Films that contain nickel screened for maximum atomic spin moment

This section searches 13 films that contain nickel for a maximum atomic spin moment of 0.800 μB, within 0.100 μB. Calculations are done individually with SIESTA 5.4.2, using WC. The crystal structures had been relaxed with PBEsol before these calculations.

Values of density of states near the Fermi level for each candidate, from earlier calculations, are listed below.

```
candidate       crystal structure                    film  DOS within 0.2 eV of the Fermi level (states/eV per atom)
FeNi2(110)                 I4/mmm                   3.5 Å                                                        1.1
CoNi4(001)                   C2/m                   5.2 Å                                                        1.5
FeCoNi(100)                  I4mm                   3.7 Å                                                        1.2
MnNi3(111)                      –  8 Å, Ni at the surface                                                        1.1
NiCu(110)                    C2/m                   9.5 Å                                                        1.2
Ni3Pd(110)                   Pmmm                   8.3 Å                                                        1.7
Fe5Co4Ni(110)              P4/mmm                   4.0 Å                                                        0.8
CoNiPd2(110)                 Pmm2                   6.4 Å                                                        1.3
CoNi(110)                  P4/mmm                   5.1 Å                                                        1.6
MnFeNi(100)                  I4mm                   3.6 Å                                                        1.2
Mn2Co3Ni3(111)                  –  8 Å, Co at the surface                                                        1.2
CoNi2Cu(110)                 Pmm2                   8.0 Å                                                        1.2
MnGaNi2(100)               I4/mmm                   7.5 Å                                                        0.7
```

Among films that contain nickel, a higher density of states near the Fermi level has mostly been found together with a smaller maximum atomic spin moment in earlier results. This trend is used to select candidates.

For FeCoNi(100), the first candidate, the calculated maximum atomic spin moment is 2.991 μB.

The result exceeds the target. The next candidate has a higher density of states near the Fermi level: Ni3Pd(110) (1.7 states/eV per atom), which gives 0.753 μB.

The crystal therefore matches the target, and no further candidates are needed.